The task is to find the biaxial strain in the (001) plane at which PbS2O5 (P2_1/c) has a density of 4.717 g/cm³. A result within 0.020 g/cm³ counts. We use PBEsol in VASP. The answer must come from the settings we can actually run. Those are 0, +1, +2 and +3 %, and only those.

We start at +1 %. The result is 4.882 g/cm³. So far the value is too high. Since stretching a crystal usually lowers its density, the search moves to +2 %. That run gives 4.779 g/cm³.

Fit a straight line to the last two points. The target falls at roughly +2.6 %. So we run at +3 %, the nearest setting. We get 4.673 g/cm³. Neither +2 % nor +3 % works. They are neighbouring settings, and the target of 4.717 g/cm³ lies between their results, but outside the tolerance of each. The best we can offer is +3 %, with 4.673 g/cm³. A straight line between the two points crosses the target at about +2.6 %.